## Which strain along [1-100] under uniaxial stress gives Mn2GaInNi4 (R-3m) the volume per atom we want

Goal: find the strain along [1-100] under uniaxial stress at which the volume per atom of Mn2GaInNi4 (R-3m) is 12.385 Å³, give or take 0.005 Å³. The calculations are done with PBEsol in VASP 6.6.1. Runs can only be done at the following settings: -3.6, -2.4, -1.2 and 0 %.

Our first run is at 0 %, with a result of 12.447 Å³. The value so far is too high. Since stretching a crystal usually gives it more volume, the next setting to try is -1.2 %, and it gives 12.415 Å³. A linear estimate from the last two runs gives about -2.3 %. The nearest setting we can use is -2.4 %, and it gives 12.383 Å³. This falls inside the tolerance, so the search is finished.